### Searching over strain along [001] under uniaxial stress for a target band gap in GaSb (zinc blende)

The task is to find the strain along [001] under uniaxial stress at which GaSb (zinc blende) has a band gap of 1.48 eV. A result within 0.01 eV counts. We use PBE0 in VASP 6.6.1. Keep in mind where the structures come from. They were relaxed earlier with PBEsol. Keep in mind that we cannot pick any setting we like. Runs exist for 0, +1, +2 and +3 % and nothing else.

The first run is at 0 %. It gives 1.54 eV. We started at the extreme setting. The value was too high. So we can only move in one direction, and +2 % comes next. It gives 1.41 eV.

Draw a straight line through the last two runs. It reaches the target at about +0.9 %. The nearest available setting is +1 %. It gives 1.47 eV. This is within the tolerance, and the search ends. In total we made three runs.